# Setting the electronic permittivity of Zr3HfO8 (P-4m2) by adjusting the share of Zr replaced by Ti

The aim is to find the share of Zr replaced by Ti giving Zr3HfO8 (P-4m2) an electronic permittivity of 6.68, accurate to 0.09. Each run is a PBE calculation in the unnamed code. Any answer must be taken from the settings that can actually be run, which are 0, 33.3, 66.7 and 100 %.

We start at 100 %, which gives 7.24. The first run used the setting at one end of the range, and its value came out too high. That leaves only the settings on one side, so 33.3 % is tried next. It gives 6.08.

On a straight line through the two most recent points, the target would be met at about 68 %. The closest available setting, 66.7 %, gives 6.70. That is close enough to the target of 6.68, and the search stops after three runs.